# ZrHfTiN3 (P3m1): search over biaxial strain in the (0001) plane for a target volume per atom

Goal: a volume per atom of 11.246 Å³ (within 0.010 Å³) for ZrHfTiN3 (P3m1), to be reached by adjusting the biaxial strain in the (0001) plane. All runs used SevenNet-0 in SevenNet. Runs were possible only at 0, +0.75, +1.5 and +2.25 %.

Started at 0 %. Result: 11.211 Å³. Result too low. Because stretching a crystal usually gives it more volume, the search moved to +1.5 %, which returned 11.336 Å³. The last two results, joined by a straight line, put the target near +0.42 %. The next run was at +0.75 %, the closest available, and gave 11.273 Å³. No setting met the target of 11.246 Å³. The neighbouring settings 0 % and +0.75 % bracketed it, but neither result was within the tolerance. The closest was +0.75 %, with 11.273 Å³. A straight line between the two results reached the target at about +0.42 %.